# Searching films that contain aluminium for a target electron affinity

One at a time, 8 films that contain aluminium are calculated with LAK in VASP until one shows an electron affinity of 4.423 eV, within 0.030 eV. Before these calculations, the structures were relaxed with another method, LDA.

Earlier calculations provide the band gap for every candidate, as collected in the following table.

\begin{tabular}{lrrr}
\hline
candidate & crystal structure & film & band gap (eV) \\
\hline
Al2InSb2As(100) & I-4m2 & 8.6 Å & 0.946 \\
AlIn2As2P(010) & Cm & 8.3 Å & 1.702 \\
Sc2AlN3(001) & Cmcm & 4.3 Å & 1.719 \\
Al4SbAs3(10-10) & – & 14 Å, Sb at the surface & 1.058 \\
Al4As3N(10-10) & – & 14 Å, N at the surface & 1.710 \\
AlAs(10-10) & wurtzite & 13.8 Å & 2.033 \\
Al4As3P(10-10) & – & 14 Å, P at the surface & 2.181 \\
AlBAs2(11-20) & R3m & 12.8 Å & 0.544 \\
\hline
\end{tabular}

Since earlier results for films that contain aluminium show a larger band gap mostly going with a smaller electron affinity, the candidates are chosen accordingly.

1. First comes AlAs(10-10), with an electron affinity of 3.603 eV.
2. Too low a result calls for a smaller band gap, and AlIn2As2P(010), with 1.702 eV, gives 3.808 eV.
3. A straight line through the last two results puts the target at a band gap of about 0.709 eV. Of those left, AlBAs2(11-20) comes nearest (0.544 eV), and it gives 4.407 eV.

Since this is within the tolerance of the target value, this crystal is the one that was looked for, found after three runs.